### Control of the mean nearest-neighbour distance of ScInN2 (C2/m) by way of the biaxial strain in the (001) plane

For ScInN2 (C2/m), the mean nearest-neighbour distance is to be brought to 2.2394 Å, within 0.0010 Å, by varying the biaxial strain in the (001) plane. Calculations with PBEsol in VASP supply the values. The accessible settings are limited to -1, -0.5, 0, +0.5 and +1 %.

A first calculation at 0 % yields 2.2551 Å.

So far the result is too high. It is known that stretching a crystal usually moves its atoms apart. The search therefore moves to -0.5 %, which gives 2.2492 Å.

The last two runs, joined by a straight line, meet the target near -1.33 %. Of the available settings, -1 % is closest. It gives 2.2398 Å.

This is within the tolerance, and the search ends.